Matching a target minimum direct gap within crystals of four elements

Problem: which of 15 crystals of four elements has a minimum direct gap of 1.9 eV, within 0.1 eV? The minimum direct gap is calculated with MS-PBEl in VASP 6.6.1, one candidate at a time.

The formation energy of each candidate is known from earlier calculations:

| candidate | structure | formation energy (eV/atom) |
|---|---|---|
| AgGeBO4 | I-4 | -1.4940 |
| AgSnBO4 | I-4 | -1.3635 |
| SrMoTeO6 | P312 | -1.8471 |
| NaSr2AuO4 | P4/mmm | -1.7850 |
| CaAlAsO | P6_3mc | -1.8810 |
| Li3AlGa2O6 | P-31m | -2.1203 |
| CaGaAsO | P6_3mc | -1.6080 |
| AgSiBO4 | I-4 | -1.9668 |
| AlGa2Cu3O6 | C2/m | -1.5051 |
| Nb2Co2SiGe | P-4m2 | -0.5869 |
| Sr2CuAuO4 | C2/m | -1.5425 |
| CaInAsO | P6_3mc | -1.4226 |
| Sr2AgAuO4 | C2/m | -1.4940 |
| Sr2LiAuO4 | P4/mmm | -1.8739 |
| AlGa2Ag3O6 | C2/m | -1.4258 |

For crystals of four elements, earlier results suggest that a higher formation energy mostly comes with a smaller minimum direct gap. The candidates are picked with this in mind. Starting with AgSnBO4, the result is 1.2 eV. Since the value is too low, the search moves to a lower formation energy. The choice is Sr2CuAuO4 (-1.5425 eV/atom), which gives 1.5 eV. The straight line through the last two points meets the target at a formation energy near -1.7812 eV/atom. The candidate closest to this is NaSr2AuO4 (-1.7850 eV/atom): 1.9 eV. Here the crystal meets the target of 1.9 eV, and no further candidates need checking.